At which thickness of a film with (110) faces does the mean nearest-neighbour distance of Si (I4_1/amd) come to 2.461 Å, within 0.001 Å? I answered this with PBEsol calculations in Quantum ESPRESSO 7.5. Runs can be done at 6.7, 11.8, 16.9 and 21.9 Å and at no other setting.

The search began at 11.8 Å, with a result of 2.440 Å. The result lies below the target, but one run says nothing about the direction, so I added a run at 6.7 Å. That gave 2.432 Å.

The last step went the wrong way, so I tried 16.9 Å, on the other side. It gave 2.455 Å. The last step went the right way but not far enough, so I went on to 21.9 Å. It gave 2.461 Å. Since this lies within the tolerance, no further runs were needed. The search took four runs in total.

I collect all the runs from this section in the following table, in the order in which they were made.

| thickness (Å) | mean nearest-neighbour distance (Å) |
|---|---|
| 11.8 | 2.440 |
| 6.7 | 2.432 |
| 16.9 | 2.455 |
| 21.9 | 2.461 |